The question addressed here was at which thickness of a film with (110) faces the band gap of MgVO3 (Cmcm) would equal 0.273 eV to within 0.005 eV. It was answered with LDA calculations in GPAW 26.7.0. Structural relaxation had been carried out beforehand with HSE06, and those structures were used without change. The grid of settings comprised 4.7, 9.3, 14 and 18.6 Å only.

The first run, at 4.7 Å, gave 0.913 eV. A value that was too high came from the first run, which used an extreme setting. The remaining settings all lay on one side, so 9.3 Å was taken next, with a result of 0.302 eV. The change was in the right direction but insufficient. Continuing to 14 Å gave 0.283 eV. Since the previous step was in the correct direction but too small, a run at 18.6 Å, further along, was carried out. It yielded 0.271 eV. The result met the target of 0.273 eV within the tolerance, so no further runs were made.